The aim was to identify the biaxial strain in the (010) plane at which HfNbCo4Si4 (Cmmm) has a mean nearest-neighbour distance of 2.365 Å, within 0.001 Å. To this end, MACE-MPA-0 calculations were carried out with MACE 0.3.16. Only the settings 0, +0.8, +1.6 and +2.4 % could be sampled in the calculations.

The first calculation, performed at 0 %, yielded 2.348 Å. The value obtained so far was too low. Since stretching a crystal usually moves its atoms apart, the search moved to +1.6 %, which gave 2.359 Å.

A linear estimate from the previous two runs suggests +2.47 %. Accordingly, +2.4 % was chosen as the nearest available setting, yielding 2.366 Å. With this value, the target is reproduced within the tolerance, and the search was terminated.